This search looks for the pressure that brings the mean nearest-neighbour distance of BaGeO3 (cubic perovskite) to 2.093 Å, within 0.001 Å, using rigid-ion Morse in LAMMPS. We can run at 0, 2, 4 and 8 GPa, nothing in between.

Starting at 0 GPa: 2.120 Å. Current result too high, and pressure usually brings the atoms closer together, so the search moves to 4 GPa. Result: 2.106 Å. A linear estimate from the last two runs points to about 7.7 GPa. The closest available setting, 8 GPa, gives 2.093 Å. That meets the target of 2.093 Å: 8 GPa gives 2.093 Å.